Target: an electron affinity of 3.289 eV (tolerance 0.010 eV) for ZnSiN2 (Pna2_1), adjusted through the thickness of a film with (010) faces. Method: HSE06@PBE, GPAW. Atomic positions and cell parameters were taken from earlier relaxations with PBE. Calculations are available only at 6.3, 9.5, 12.6 and 15.8 Å.

The search starts at 12.6 Å, with a result of 3.215 eV.

Since the result falls short of the target and one run does not indicate the direction, a second calculation was made at 15.8 Å. It yields 3.172 eV.

Since the last step increased the deviation from the target, 9.5 Å, on the other side, was tried next. It yields 3.283 eV.

With this result inside the tolerance, the search is complete. It required three runs.